For NiPtRu2 (P2/m), we need the pressure at which its lattice parameter a comes to 4.4956 Å within 0.0060 Å. We find it with PET-OMAD-S runs in UPET. Any run has to use one of 0, 3, 6 and 12 GPa.

Starting at 0 GPa, the calculation yields 4.5448 Å. So far the result is too high. Given that pressure usually shortens the lattice parameters, 6 GPa is the natural next step, and it gives 4.5130 Å. Linearly, the last two runs point to about 9.3 GPa. Running at 12 GPa, the nearest available, yields 4.4853 Å. Neither 6 GPa nor 12 GPa, which are neighbours among the available settings, gives a result within the tolerance, although 4.4956 Å lies between the two. Of these, 12 GPa is closer, with 4.4853 Å. A linear estimate places the target near 9.8 GPa.